The question to be answered is which of 15 films that contain tellurium has an electron affinity of 3.36 eV, within 0.06 eV. The electron affinity is calculated for one candidate at a time with PBE in Quantum ESPRESSO. The calculations were performed on structures previously relaxed with PBEsol. The following values of the band gap are available from earlier calculations.

| candidate | crystal structure | film | band gap (eV) |
|---|---|---|---|
| CaPbTe2(11-20) | – | 9 Å, Te at the surface | 1.4 |
| CdHg2Te3(010) | Imm2 | 20.7 Å | 0.4 |
| ZnCd2Te2Se(11-20) | P3m1 | 8.8 Å | 1.4 |
| LiSbTe2(11-20) | R-3m | 8.5 Å | 0.6 |
| Cd5Te2S3(110) | – | 10 Å, Te at the surface | 0.9 |
| MgZnTe2(11-20) | R3m | 8.8 Å | 2.2 |
| Sb4Te3Se3(010) | C2/m | 8.3 Å | 0.7 |
| Pb5TeSe4(100) | C2/m | 12.6 Å | 0.7 |
| MgTe(11-20) | – | 9 Å, Te at the surface | 2.7 |
| ZnHgTeSe(11-20) | P3m1 | 8.6 Å | 1.1 |
| CdHgTeS(11-20) | R3m | 8.7 Å | 0.9 |
| Mg2TeS(11-20) | – | 9 Å, S at the surface | 2.8 |
| Al2TeC(11-20) | R3m | 7.3 Å | 0.8 |
| Na2Te(110) | antifluorite | 10.2 Å | 2.1 |
| PdTe2(001) | Pa-3 | 6.6 Å | 0.2 |

Earlier results for films that contain tellurium show that those with a larger band gap mostly have a smaller electron affinity. This is used to guide the choice of the next candidate.

A first calculation is made for ZnHgTeSe(11-20), giving 4.25 eV.

Since the result exceeds the target, the next candidate should have a larger band gap. MgZnTe2(11-20) is chosen (2.2 eV), and 3.34 eV is obtained.

This crystal is therefore the one sought, and the search is ended.